The question is at which strain along [100] under uniaxial stress the volume per atom of Zr2TiSnS8 (P2/m) comes to 21.269 Å³ to within 0.010 Å³. It is answered by calculations with PBE+D3(BJ) in VASP. The available settings are limited to -0.75, 0, +0.75 and +1.5 %, and each run uses one of these.

First setting: 0 %. Result: 21.088 Å³. At this stage the result is too low, and stretching a crystal usually gives it more volume. Setting +1.5 % is therefore run next. It gives 21.265 Å³. That lies within the tolerance, and no further runs are needed.